Which of 9 sheets that contain selenium has an electron affinity of 5.227 eV, within 0.050 eV? To find out, the electron affinity is calculated for one candidate at a time with MS2 in VASP. Before these calculations, the crystal structures had been relaxed with a different method, namely PBE+D3(BJ). From earlier calculations, we know the band gap of each candidate. The values are collected in the table below.

```
candidate	form	band gap (eV)
ZnPbSe2	single layer	1.6
ZrSe2	4 layers	0.4
BiSbTe2Se	2 layers	0.4
SnSe2	2 layers	0.9
ZrHfSe4	2 layers	0.5
GeSn2Se6	3 layers	0.6
MoSeS	2 layers	1.0
MoSe2	3 layers	1.0
WMoSe2S2	single layer	1.6
```

For sheets that contain selenium, earlier results suggest that the band gap and the electron affinity tend to move in opposite directions: a larger band gap mostly comes with a smaller electron affinity. This guides the choice of candidates.

The search begins with ZrSe2, which yields 5.329 eV.

Since the value lies above the target, we turn to a crystal with a larger band gap, namely ZrHfSe4 with 0.5 eV, and obtain 5.207 eV.

Because this result meets the target of 5.227 eV within the tolerance, this crystal is the one the search was after.